Among 9 crystals of four elements, one with a maximum zone-centre phonon frequency without LO shift of 281.7 cm⁻¹ is wanted. Results within 10.0 cm⁻¹ count as a match. The maximum zone-centre phonon frequency without LO shift comes from PBEsol calculations in VASP 6.6.1, done for one candidate after another.

The mean atomic mass is already known for every candidate. It is listed in the table below.

| candidate | mean atomic mass (u) |
|---|---|
| AlWPC (P3m1) | 63.45 |
| TaPb2BiO6 (Amm2) | 90.03 |
| Ga2SbAsN2 (P3m1) | 60.69 |
| WMoSiC (P3m1) | 79.97 |
| Al3GaIn2Sb6 (P3m1) | 92.57 |
| Cd4Te2SeS (Pm) | 101.98 |
| AlIn2AsP2 (Imm2) | 65.58 |
| Zn3HgSe2S2 (Pmm2) | 77.35 |
| ZnPbBi2O6 (R3) | 78.65 |

Among crystals of four elements, a higher mean atomic mass mostly goes with a lower maximum zone-centre phonon frequency without LO shift. This is known from earlier results. It helps us choose the next candidate.

1. The first crystal to be calculated is WMoSiC. It gives 616.2 cm⁻¹.
2. The value lies above the target. A crystal with a higher mean atomic mass is therefore next. This is Cd4Te2SeS, at 101.98 u. The result is 259.5 cm⁻¹.
3. The value lies below the target. A crystal with a lower mean atomic mass is therefore next. This is Al3GaIn2Sb6, at 92.57 u. The result is 317.6 cm⁻¹.

After three runs, no matching crystal was found. The search rule and the earlier results set the expected mean atomic mass between 92.57 u and 101.98 u. However, no untried candidate has a mean atomic mass in this interval. The nearest result belongs to Cd4Te2SeS, with a value of 259.5 cm⁻¹.